Search among elemental crystals for a target elastic constant C11

Among 9 elemental crystals, we looked for an elastic constant C11 of 494 GPa to within 20 GPa, calculating one candidate at a time with r2SCAN in VASP 6.6.1. Earlier calculations had given the volume per atom for every candidate, as shown in the following table.

| candidate | volume per atom (Å³) |
|---|---|
| Re (hcp) | 14.7 |
| Cu (bcc) | 11.5 |
| In (P6/mmm) | 27.0 |
| As (bcc) | 18.7 |
| Ga (fcc) | 17.9 |
| Tc (fcc) | 14.2 |
| Pd (P6_3/mmc) | 15.0 |
| Sn (fcc) | 27.4 |
| Fe (hcp) | 9.9 |

The choice followed earlier results for elemental crystals, in which a larger volume per atom was mostly accompanied by a lower elastic constant C11.

First calculated was As, with an elastic constant C11 of 140 GPa. Too low. The next candidate, Fe, had a smaller volume per atom of 9.9 Å³ and came out at 588 GPa. A linear estimate gave about 11.7 Å³ for the volume per atom. The closest candidate left was Cu, with 11.5 Å³, and it came out at 157 GPa. Between 9.9 Å³ and 11.5 Å³ was where the volume per atom of the wanted crystal should have been, according to the search rule and the results collected. When the search ended, no candidate left untried had a volume per atom in that range. The result nearest to it came from Fe, at 588 GPa.